A search was made among 12 crystals that contain ruthenium for a density of states near the Fermi level of 0.565 states/eV per atom, within 0.020 states/eV per atom, with each candidate calculated in turn using PBE in VASP 6.6.1. These calculations were performed on structures relaxed in advance with PBEsol.

The mean atomic mass of each candidate was already known and is listed in the following table.

| candidate | structure | mean atomic mass (u) |
|---|---|---|
| SrRu2PbO6 | I-42m | 59.3 |
| RuW | R-3m | 142.5 |
| Al2Ru | CdI2 type | 51.7 |
| YRu2Si2 | I4/mmm | 69.4 |
| CoRuSiGe | P2_1 | 65.2 |
| VRuSi4 | P4/mmm | 44.1 |
| BaSrRuO4 | I4mm | 55.7 |
| NiRu | P3m1 | 79.9 |
| Ba2RuO4 | I4/mmm | 62.8 |
| RuSnAs2 | R3m | 92.4 |
| Co2RuSi6 | P-3m1 | 43.0 |
| NiRuSi2 | P4/mmm | 54.0 |

Among crystals that contain ruthenium, a higher mean atomic mass had been found mostly to go with a higher density of states near the Fermi level in earlier results. The search made use of this trend.

1. For NiRuSi2, the first candidate, the calculated density of states near the Fermi level was 0.341 states/eV per atom.
2. To raise the result, a candidate with a higher mean atomic mass was selected, namely NiRu (79.9 u). It gave 1.294 states/eV per atom.
3. A linear estimate based on the last two results gave a mean atomic mass of about 60.1 u. The candidate SrRu2PbO6, with 59.3 u, was closest and resulted in 0.503 states/eV per atom.
4. A straight line through the last two results put the target at a mean atomic mass of about 60.9 u. Of the candidates left, Ba2RuO4 came nearest, at 62.8 u, and it gave 0.572 states/eV per atom.

This crystal satisfied the requirement of 0.565 states/eV per atom, and the search closed after four runs.